The aim here is to find the biaxial strain in the (001) plane at which GeSn2C (P-4m2) has an in-plane stress of -2.054 GPa, to within 0.300 GPa. The runs were done with r2SCAN in VASP. Calculations are available only at the following settings: -2, -1, +1 and +2 %.

The search begins at -1 %, which gives -1.389 GPa. The value so far is too high. Since more stretching needs more tensile stress, the next setting to try is -2 %, which gives -2.797 GPa. The search ends without a match. Settings -2 % and -1 % sit next to each other and bracket the target of -2.054 GPa, yet both miss it by more than the tolerance. Of the two, -1 % comes closest at -1.389 GPa, and linear interpolation puts the target at roughly -1.5 %.